### The substitution energy across aluminium-doped crystals and a match to the target

I went looking among 9 aluminium-doped crystals for one with a substitution energy of −1.6 eV (tolerance 0.1 eV), running UPET with PET-OMat-S on one candidate after another. Earlier calculations give the change in volume per atom for each candidate, as follows:

```
candidate,crystal structure,defect,change in volume (%)
Si4Ge3C,P-43m,"Al-doped, cell of 32 atoms",0.566
Ru,fcc,"Al-doped, cell of 27 atoms",0.250
ZnSiN2,Pna2_1,"Al-doped, cell of 32 atoms",1.149
HfGeSn2O8,Immm,"Al-doped, cell of 24 atoms",-2.964
MnBe2Co,Heusler,"Al-doped, cell of 32 atoms",1.498
Si5Ge2,R3m,"Al-doped, cell of 42 atoms",0.640
Zn3Cd3SeS5,Cm,"Al-doped, cell of 24 atoms",0.560
MgZn3Cd2O6,P3m1,"Al-doped, cell of 36 atoms",-2.388
GaHg2PtPb2,R-3m,"Al-doped, cell of 24 atoms",2.736
```

I chose with one rule in mind: for aluminium-doped crystals, earlier results show the change in volume per atom and the substitution energy mostly rise together, so a larger change in volume per atom points to a higher substitution energy.

1. For Al-doped MgZn3Cd2O6, my first calculation, I got −4.6 eV.
2. Too low. Next I took Al-doped Si5Ge2, whose change in volume per atom is larger (0.640 %), and got 0.5 eV.
3. Too high. Next I took Al-doped Ru, whose change in volume per atom is smaller (0.250 %), and got −0.9 eV.

After three runs, I have to stop the search without a match. Going by the results so far and the rule I used to pick candidates, the crystal we want should have a change in volume per atom between −2.388 % and 0.250 %, but none of the candidates I haven't tried yet falls in that range. The closest I got was Al-doped Ru's, at −0.9 eV.